# Search over biaxial strain in the (0001) plane for a target density of SiGe5C2 (R3m)

Runs with PBE in VASP 6.6.1 were carried out on SiGe5C2 (R3m) to find the biaxial strain in the (0001) plane that gives a density of 4.83 g/cm³, within 0.02 g/cm³. The choice of setting is confined to -2, -1, 0, +1 and +2 %, as runs cannot be performed anywhere else.

A first run was made at 0 %, giving 4.91 g/cm³.

Because stretching a crystal usually lowers its density, a value that is too high indicates on which side the next setting should lie. The run is therefore made with +2 %. It gives 4.75 g/cm³.

According to a straight line through the last two points, the target lies at about +1.0 %. A run at the nearest setting, +1 %, yielded 4.83 g/cm³.

This agrees with the target of 4.83 g/cm³ within the tolerance. The search is therefore completed, after three runs.